### Finding the biaxial strain in the (001) plane that gives PtW3 (Pm-3n) the wanted volume per atom

To find the biaxial strain in the (001) plane that gives PtW3 (Pm-3n) a volume per atom of 15.73 Å³ (within 0.03 Å³), I ran VASP with PBEsol at several settings. The calculations can only be done at -1, 0, +1 and +2 %, so those are the values to pick from.

The starting point was 0 %, which gave 15.53 Å³. The value so far is too low. We know that stretching a crystal usually gives it more volume. So I tried +1 % next. It gives 15.75 Å³. This lies within the tolerance of the target. The search took two runs.